The task is to determine the strain along [100] under uniaxial stress at which the band gap of NaLuC4 (Cm) reaches 2.05 eV, within 0.01 eV. This is addressed by calculations with PBEsol in VASP. Calculations are available only at the following settings: -2, -1, 0, +1 and +2 %.

The starting point is 0 %. The result there is 2.09 eV.

The result lies above the target. To establish the direction, a second run is carried out at −2 %, which yields 1.93 eV.

The results at −2 % and 0 % lie on either side of the target. A run at −1 %, between them, gives 2.02 eV.

The target of 2.05 eV lies between the results for the neighbouring settings −1 % and 0 %, but neither result is within the tolerance. The closest is −1 %, with 2.02 eV. A straight line between the two results reaches the target at about −0.6 %.

A summary of the runs, arranged in the order in which they were made, is given in the following table.

| strain (%) | band gap (eV) |
|---|---|
| 0 | 2.09 |
| −2 | 1.93 |
| −1 | 2.02 |